Calculations with PBEsol in the unnamed plane-wave code were performed for one candidate at a time, in order to identify among 17 crystals that contain niobium one whose formation energy is −1.31 eV/atom, within 0.10 eV/atom.

The following table gives the mean nearest-neighbour distance of the candidates, taken from earlier calculations.

| candidate | structure | mean nearest-neighbour distance (Å) |
|---|---|---|
| TaNb5O15 | P1 | 1.92 |
| BaSrZrNbO6 | Pmmm | 2.20 |
| TiNbPtRu | P4mm | 2.64 |
| TaNb5CN5 | P3m1 | 2.18 |
| Ta5Nb5N12 | P321 | 2.13 |
| Nb2V2SiGe | P4mm | 2.55 |
| TaNbSe8 | P422 | 2.56 |
| Zr2NbCN2 | Cm | 2.17 |
| YNbPb2O6 | Fm-3m | 2.19 |
| NbAlN2 | P3m1 | 1.94 |
| TaNbO5 | P2_1/m | 1.88 |
| NbTlO4 | P2/c | 1.97 |
| NbW | CsCl type | 2.78 |
| Nb3CN2 | I4/mmm | 2.18 |
| Ta3Nb2 | I4/mmm | 2.83 |
| NbSbO4 | Cmmm | 2.03 |
| HfNb4C5 | R-3m | 2.23 |

Earlier results for crystals that contain niobium show that those with a larger mean nearest-neighbour distance mostly have a higher formation energy. This relation was used to guide the choice of candidates.

The first candidate is HfNb4C5, whose formation energy was calculated as −0.72 eV/atom. The target having been exceeded, NbSbO4 was chosen for its smaller mean nearest-neighbour distance of 2.03 Å. Its calculation gave −1.98 eV/atom. A straight line through the last two results indicates a mean nearest-neighbour distance near 2.14 Å. Among those left, Ta5Nb5N12 (2.13 Å) is nearest and gave −1.30 eV/atom. With this, the sought crystal was found after three runs in total.